Calculations with LAK in VASP are used to find which of 14 crystals of four elements has a band gap of 3.25 eV to within 0.10 eV, treating one candidate at a time. Prior to these calculations, the structures had been relaxed with PBE.

The table below gives the known mean atomic mass of every candidate.

| candidate | mean atomic mass (u) |
|---|---|
| MgPb2TeO6 (P4/mmm) | 66.23 |
| Sr2HfTaO6 (P4/mmm) | 63.07 |
| CsLuTeSe (Pmm2) | 128.61 |
| In4As2PN (R3m) | 81.76 |
| La3Mg3GaTl2 (P-6) | 107.57 |
| ScAl2InO6 (Imm2) | 30.97 |
| La2YAlO6 (P4/mmm) | 48.97 |
| MgHgPtSi (P6_3mc) | 112.02 |
| Na2TaNbO6 (Fm-3m) | 41.58 |
| TaFeNiPt (P4mm) | 122.64 |
| SiGeSn2O8 (C2) | 38.84 |
| SrPbS2O6 (Pm) | 45.49 |
| HfTa4NbC6 (Cmmm) | 88.94 |
| Sr2LaRuO6 (R-3) | 51.12 |

Earlier results for crystals of four elements show that those with a higher mean atomic mass mostly have a smaller band gap. This guides the choice of candidates.

The first calculation concerns MgHgPtSi. Its band gap comes out at 0.00 eV.

Since the value falls short of the target, the next candidate should have a lower mean atomic mass. The calculation for SiGeSn2O8, whose mean atomic mass is 38.84 u, gives 3.21 eV.

The result matches the target of 3.25 eV within the tolerance, so this crystal is the one sought, found after two runs.